Using Quantum ESPRESSO with PBE, we search for the pressure at which the mean nearest-neighbour distance of Li (bcc) equals 2.8623 Å, allowing 0.0080 Å. Runs can be performed at 0, 1, 2 and 3 GPa, but not at any intermediate setting.

We start at 0 GPa, which gives 2.9741 Å.

So far the value is too high. We know that pressure usually brings the atoms closer together, so the search continues with 2 GPa and obtains 2.8596 Å.

This matches the target of 2.8623 Å within the tolerance, so the search ends.

Interpolated between the runs, 2.8623 Å is reached at roughly 1.95 GPa.